We determine the biaxial strain in the (001) plane at which the band gap of BaSrTi2O6 (Amm2) reaches 1.89 eV to within 0.01 eV, using PBE calculations in CP2K 2026.2. The search is restricted to the discrete settings -3, -1.5, 0, +1.5 and +3 %.

Starting at 0 %, we obtain 1.78 eV. The value so far is below the target. To establish the direction of change, a second run is made at −1.5 %, returning 1.85 eV.

A linear estimate based on the last two runs places the target near −2.4 %. The closest setting available is −3 %, which yields 1.89 eV. Agreement with 1.89 eV is thus achieved within the tolerance, concluding the search after three runs.